Using VASP and LDA, we search for the strain along [001] under uniaxial stress at which ZnSnO3 (C2/m) reaches a volume per atom of 11.73 Å³ within 0.01 Å³. Calculations are available only at the following settings: -3, -1.5, 0, +1.5 and +3 %.

We begin at +3 % and obtain 12.01 Å³. Physics tells us that stretching a crystal usually gives it more volume. With the current value too high, the search moves to +1.5 %, which gives 11.95 Å³.

Drawing a straight line through the last two points gives an estimate of about −4.0 %. We run the nearest setting, −3 %, and get 11.73 Å³. We have reached the target of 11.73 Å³ within the tolerance, so we stop.